For In2O3 (Pbcn), the biaxial strain in the (100) plane is varied until the band gap comes within 0.004 eV of 0.847 eV. All runs use PBE in GPAW. Runs are available only at -1.5, -1, -0.5 and 0 %.

The first run, at -1 %, gives 0.822 eV. Too low. A single run cannot show the direction, so -1.5 % is tried next. It gives 0.848 eV. The search ends here, after two runs. The result is within the tolerance.